Screening crystals of space group C2/m for a target density

This search covers 12 crystals of space group C2/m. The target density is 4.9 g/cm³, with a tolerance of 0.2 g/cm³. One candidate at a time is calculated with LDA, using SIESTA 5.4.2. The following table gives one known value per candidate, the mean atomic mass.

```
candidate,mean atomic mass (u)
ScSbS3,52.58
AlIn3N4,53.43
TaPtSe4,115.32
MgGeO3,28.99
Na3Li3Br2Cl4,32.62
AlNi,42.84
HfTi3O8,37.51
ZrSnS4,56.36
Ni3Sn4,92.99
PtSn3Se8,98.58
HfNb3O8,48.77
Si3GeO8,23.74
```

Among crystals of space group C2/m, a higher mean atomic mass mostly goes with a higher density. Earlier results show this. We use it to choose the next candidate. The search begins with PtSn3Se8, which gives 6.9 g/cm³. This result is too high. A crystal with a lower mean atomic mass is tried next. That is AlIn3N4, with a mean atomic mass of 53.43 u. It gives 7.7 g/cm³. Against the rule of thumb, AlIn3N4 moved the value away from the target. The mean atomic mass is therefore not the only thing that matters. The search proceeds. Since the result is too high, the next candidate has a lower mean atomic mass. It is Si3GeO8, whose mean atomic mass is 23.74 u. The calculation gives 4.9 g/cm³. This value is close enough to 4.9 g/cm³. The search is complete after three runs.